The task is to pick, from 8 crystals of space group Imm2, a crystal with a formation energy of −0.4859 eV/atom within 0.0600 eV/atom. We calculate the formation energy with PBE in CP2K, one candidate at a time. Earlier calculations provide the volume per atom of each candidate, and we list these values here.

```
candidate,volume per atom (Å³)
Ge9Sn,25.244
SrRu2PbO6,12.733
YAl3InN5,10.745
NbSi2Ge2C,18.132
Al4GaIn2N7,12.256
Al2InP3,22.584
BaSrPb2O6,16.125
GaB2Sb2As,20.203
```

Earlier results for crystals of space group Imm2 show that those with a larger volume per atom mostly have a higher formation energy. This guides the choice of the next candidate.

A first calculation for Ge9Sn yields a formation energy of 0.0229 eV/atom. Being above the target, this points to a smaller volume per atom, so we try Al2InP3 at 22.584 Å³. It yields −0.5229 eV/atom. This crystal is the one we were looking for, found after two runs.